We want to find the pressure at which SiO2 (rutile) has a band gap of 5.47 eV, to within 0.03 eV, using PW91 in PySCF 2.15.1. Before these calculations, all structures were relaxed with PBE. Runs are only possible at the following settings: 0, 3, 6, 9 and 12 GPa.

The first run, at 0 GPa, gives 4.99 eV.
The first run used the setting at the very end of the range, and its result came out too low. That leaves only the settings on one side of it, so the next run used 3 GPa, which gave 5.15 eV.
Fitting a straight line through the two most recent results gives about 9.0 GPa, and the nearest setting, 9 GPa, yields 5.46 eV.
This lies within the tolerance of the target, so the search ends here, after three runs.